### Selecting one of the crystals of space group P6_3/m by its elastic constant C11

The search looks among 8 crystals of space group P6_3/m for one with an elastic constant C11 of 120.58 GPa, within 9.00 GPa. Each candidate is calculated in turn with r2SCAN in the unnamed code.

The following table shows the volume per atom for each candidate, taken from earlier calculations.

| candidate | volume per atom (Å³) |
|---|---|
| Si3N4 | 10.397 |
| Nb3Se4 | 22.045 |
| Nb3S4 | 19.519 |
| Sn3N4 | 16.645 |
| Ge3Sb4 | 33.908 |
| Ge3N4 | 12.328 |
| Nb3Te4 | 26.484 |
| Sr3GaN3 | 19.169 |

Earlier results for crystals of space group P6_3/m show that those with a larger volume per atom mostly have a lower elastic constant C11. This trend guided the choice of candidates.

1. Sn3N4 is calculated first. Its elastic constant C11 comes out as 165.54 GPa.
2. This exceeds the target. Nb3S4 is chosen next, since its volume per atom of 19.519 Å³ is larger. The result is 140.26 GPa.
3. A straight line through the last two results puts the target at a volume per atom of about 21.756 Å³. Of the remaining candidates, Nb3Se4 comes nearest, with 22.045 Å³. It gives 111.94 GPa.

The crystal meets the condition. The search took three runs.